## Search among crystals with the rock-salt structure for a set lattice parameter a

Among 10 crystals with the rock-salt structure, one with a lattice parameter a of 4.105 Å (tolerance 0.070 Å) is sought. The lattice parameter a is calculated candidate by candidate using PET-OMAD-S in UPET. The candidates are listed below with their mean atomic mass, which is already known.

| candidate | mean atomic mass (u) |
|---|---|
| TiSb | 84.8 |
| VO | 33.5 |
| GeSb | 97.2 |
| AgCl | 71.7 |
| PbSe | 143.1 |
| SnC | 65.4 |
| PtSi | 111.6 |
| GeTe | 100.1 |
| BiS | 120.5 |
| LiH | 4.0 |

The choice is guided by earlier results for crystals with the rock-salt structure: in these, the lattice parameter a is mostly larger where the mean atomic mass is higher.

1. Starting with GeSb, the result is 5.730 Å.
2. As the result is too high, the search moves to a lower mean atomic mass, choosing VO (33.5 u). This gives 4.123 Å.

This crystal is therefore the one that was looked for, and no further candidates need checking.